The volume per atom of Cu4SiCO6 (C2) as a function of pressure

A series of RPBE calculations in SIESTA 5.4.2 was undertaken to establish the pressure at which the volume per atom of Cu4SiCO6 (C2) lies within 0.1 Å³ of 14.0 Å³. Runs are possible at 0, 2, 4 and 8 GPa and at no other settings.

The initial run was made at 8 GPa and produced 12.9 Å³.
It is established that pressure lowers the volume per atom. Given that the value so far is too low, the next setting to examine is 4 GPa, and its result is 14.0 Å³.
This value agrees with the target of 14.0 Å³ within the tolerance, and the search ends here.